## Screening crystals of four elements for a target maximum lasting d-shell moment

Goal: among 11 crystals of four elements, find one with a maximum lasting d-shell moment of 3.704 μB within 0.100 μB. The maximum lasting d-shell moment is computed with PBEsol+DMFT in w2dynamics for one candidate after another. Structural relaxation was done separately, with r2SCAN, before the calculations reported here. The calculations assume a paramagnet at 600 K. For each candidate, the maximum instantaneous d-shell moment is known from earlier calculations:

\begin{tabular}{lr}
\hline
candidate & max. instantaneous moment of a d shell (μB) \\
\hline
BaPdS2O (Cmcm) & 0.964 \\
FeCoNi4Pt3 (Cm) & 2.864 \\
Co3NiSi3Ge (R3) & 1.326 \\
Nb2Mo2CN3 (P3m1) & 1.685 \\
Ta2NbCN2 (Pm) & 1.607 \\
HfTaNbRu3 (P4mm) & 1.740 \\
Sr2CaRuO6 (I4/m) & 2.095 \\
Nb2WCN2 (Amm2) & 1.601 \\
ZrNbCN (R3m) & 1.641 \\
BaSr2Fe3O9 (P-3m1) & 3.921 \\
CuBC4N4 (P-43m) & 0.348 \\
\hline
\end{tabular}

Earlier results for crystals of four elements show that those with a larger maximum instantaneous d-shell moment mostly have a larger maximum lasting d-shell moment. I used this to guide the choice.

I began with Co3NiSi3Ge. Its maximum lasting d-shell moment comes out as 0.080 μB.

The value lies below the target, which points to a larger maximum instantaneous d-shell moment. The next candidate is FeCoNi4Pt3, with 2.864 μB, and it yields 2.655 μB.

That is too low, so the next candidate should have a larger maximum instantaneous d-shell moment. I chose BaSr2Fe3O9, whose maximum instantaneous d-shell moment is 3.921 μB. It gives 3.759 μB.

That is within tolerance of the target, so this is the crystal the search was for.